For Ti5V2C2N5 (R3m), I searched for the biaxial strain in the (0001) plane that gives a strain normal to the plane of -2.015 % within 0.200 %, using calculations with PBE in VASP. Runs were possible only at -3, -1.5, +1.5 and +3 %, so I had to choose from these values.

The first calculation was at -1.5 %, and the result was 1.020 %.

The value so far was too high. Since a crystal that is stretched in a plane usually gets thinner across it, I moved to +1.5 %, which gave -0.982 %.

A linear estimate from the last two runs put the target at about +3.0 %. I could not use that value exactly, so I ran +3 % instead and obtained -1.917 %.

Because this result is within the tolerance of the target, I did not need any further runs.